The aim of this part of the work was to locate the biaxial strain in the (0001) plane for which the volume per atom of Si5Sn7 (P3m1) equals 28.2 Å³ within a tolerance of 0.1 Å³. The calculations were carried out with PBE in Quantum ESPRESSO 7.5. Since runs are possible only at -3, -2, -1 and 0 %, the answer is restricted to these values.

At 0 %, the initial run gives 29.4 Å³. It is known that stretching a crystal usually gives it more volume. As the current result was too high, this pointed to -2 % as the next setting, and the run there gave 28.6 Å³. Drawing a straight line through the last two points suggests that the target is reached at roughly -3.0 %. At the nearest available setting, -3 %, the calculation yields 28.2 Å³. This value lies within the tolerance, so the search was complete after three runs.